Using PBEsol in VASP, we calculate the mean nearest-neighbour distance of 9 crystals of four elements one by one until one reaches 2.5723 Å within 0.0200 Å. For every candidate, we know the mean atomic mass in advance, as the table shows.

```
candidate,structure,mean atomic mass (u)
ZrHfTi4N6,Pm,45.4
YSc2In2N5,C2/c,47.8
Lu3Al4InO12,R3,47.0
AlGa3SbAs3,P3m1,72.8
CuRuBC,Amm2,46.9
HfTaW2Si4,Pmmm,104.9
Al10Ni3PtRh,Pm,49.6
Nd2TiZnO6,P4/mmm,49.8
BPSO3,P1,20.3
```

Earlier work on crystals of four elements shows the mean nearest-neighbour distance mostly rising together with the mean atomic mass, so candidates with a higher mean atomic mass are expected to have a larger mean nearest-neighbour distance.

1. We begin with Lu3Al4InO12, which gives 1.9387 Å.
2. Too low. The next candidate, HfTaW2Si4, has a higher mean atomic mass (104.9 u) and yields 2.5612 Å.

This crystal is the one the search looks for, so it ends here.